Finding the pressure at which Co2Pd2IrSi5 (P4mm) reaches a target lattice parameter a

Calculations with r2SCAN in VASP 6.6.1 are used to determine the pressure at which the lattice parameter a of Co2Pd2IrSi5 (P4mm) equals 2.831 Å, within a tolerance of 0.002 Å. The setup permits calculations at 0, 3, 6 and 9 GPa, and no other values can be chosen.

The run at 0 GPa serves as a starting point and gives 2.842 Å.

It is known that pressure usually shortens the lattice parameters. With the present value too high, the search therefore continues with 6 GPa, and the result is 2.819 Å.

A straight line through the last two runs reaches the target at about 2.9 GPa. The nearest available setting is 3 GPa, which gives 2.830 Å.

The result falls within the tolerance, and the search stops after three runs.